### Tuning the formation energy of RbHf2AlO6 (P4/mmm) by share of O replaced by S

Calculations with PBE in Quantum ESPRESSO are used to find the share of O replaced by S at which the formation energy of RbHf2AlO6 (P4/mmm) comes to −1.6804 eV/atom, to within 0.0500 eV/atom. Calculations are available only at 0, 16.7, 66.7, 83.3 and 100 %.

The first run, at 16.7 %, gives −2.4697 eV/atom.
Since the result falls short of the target and the direction of the dependence is not yet known, a further run follows at 66.7 %. The result there is −1.7705 eV/atom.
The result approached the target without reaching it, so the search continues in the same direction. At 83.3 % the value is −1.5227 eV/atom.
Although −1.6804 eV/atom lies between the results for 66.7 % and 83.3 %, which are adjacent among the available settings, both results lie outside the tolerance. The best available setting is therefore 66.7 %, with −1.7705 eV/atom. Linear interpolation between the two gives approximately 73 % as the point where the target would be met.